Here 12 films with (010) faces that contain phosphorus are searched for an ionisation energy of 5.85 eV, within 0.03 eV. r2SCAN runs in VASP take them one after another.

The mean nearest-neighbour distance of every candidate is known from earlier calculations and listed below.

| candidate | crystal structure | film | mean nearest-neighbour distance (Å) |
|---|---|---|---|
| In4AsP3(010) | Cm | 10.5 Å | 2.54 |
| AlIn2As2P(010) | Imm2 | 12.5 Å | 2.49 |
| Na3PN2O6(010) | Imm2 | 10.5 Å | 1.60 |
| AlGa3As3P(010) | Cm | 9.9 Å | 2.39 |
| Al4GaAsP4(010) | Cm | 5.8 Å | 2.34 |
| Al3As2P(010) | Imm2 | 17.9 Å | 2.39 |
| Ga4InP5(010) | Cm | 7.8 Å | 2.35 |
| Al2PN(010) | Cm | 10.4 Å | 1.97 |
| AlGa2InP4(010) | Cm | 5.9 Å | 2.35 |
| Al5SbAs3P(010) | Cm | 8.1 Å | 2.42 |
| AlIn2AsP2(010) | Cm | 10.3 Å | 2.43 |
| TaNbP2(010) | Pc | 14.1 Å | 2.49 |

In earlier results on films with (010) faces that contain phosphorus, mean nearest-neighbour distances and ionisation energies mostly move in opposite directions: a larger mean nearest-neighbour distance, a lower ionisation energy. That guides the choice.

Starting with AlIn2AsP2(010) gives 5.47 eV. To bring the value up, the next candidate has a smaller mean nearest-neighbour distance: Al4GaAsP4(010) (2.34 Å). It returns 5.72 eV. Below target, so Al2PN(010) is chosen for its smaller mean nearest-neighbour distance of 1.97 Å. It yields 5.86 eV. Al2PN(010) meets the target with 5.86 eV, after three runs.